# Searching films with (10-10) faces for a target surface energy

The aim is to find, among 11 films with (10-10) faces, one with a surface energy of 2.04 J/m² to within 0.08 J/m². Each candidate was calculated in turn with PET-MAD-S 1.6 in UPET 0.3.1. Previous calculations provide the mean nearest-neighbour distance for every candidate, listed below.

<table>
<tr><th>candidate</th><th>crystal structure</th><th>film</th><th>mean nearest-neighbour distance (Å)</th></tr>
<tr><td>Hf2TiN3(10-10)</td><td>P-3m1</td><td>8.2 Å</td><td>2.0816</td></tr>
<tr><td>CdCN2(10-10)</td><td>R-3m</td><td>4.1 Å</td><td>1.4679</td></tr>
<tr><td>ZnS(10-10)</td><td>wurtzite</td><td>13.1 Å</td><td>2.2884</td></tr>
<tr><td>AuSn(10-10)</td><td>NiAs type</td><td>15.3 Å</td><td>2.8091</td></tr>
<tr><td>TiMoN2(10-10)</td><td>P-3m1</td><td>9.9 Å</td><td>2.0864</td></tr>
<tr><td>Al5GaN6(10-10)</td><td>P31m</td><td>4.7 Å</td><td>1.8202</td></tr>
<tr><td>SrCa2F6(10-10)</td><td>P-3m1</td><td>10.2 Å</td><td>2.2780</td></tr>
<tr><td>AlAg(10-10)</td><td>R-3m</td><td>4.2 Å</td><td>2.6676</td></tr>
<tr><td>NbN(10-10)</td><td>NiAs type</td><td>12.9 Å</td><td>2.1777</td></tr>
<tr><td>ZnTe(10-10)</td><td>wurtzite</td><td>15.1 Å</td><td>2.6046</td></tr>
<tr><td>Al3Pt2(10-10)</td><td>P-3m1</td><td>3.6 Å</td><td>2.4504</td></tr>
</table>

For films with (10-10) faces, earlier results show that a larger mean nearest-neighbour distance mostly goes with a lower surface energy. The choice of candidate follows this. First up is Al5GaN6(10-10): its surface energy comes out at 2.54 J/m². The value is too high, so the next candidate, Hf2TiN3(10-10), has a larger mean nearest-neighbour distance (2.0816 Å). It yields 2.82 J/m². For Hf2TiN3(10-10) the value went the wrong way despite the rule of thumb, which shows that the mean nearest-neighbour distance does not decide everything. We carried on. Since the result lies above the target, we turn to a crystal with a larger mean nearest-neighbour distance, namely Al3Pt2(10-10) at 2.4504 Å. It gives 2.06 J/m². This crystal matches the target of 2.04 J/m², and the search stops.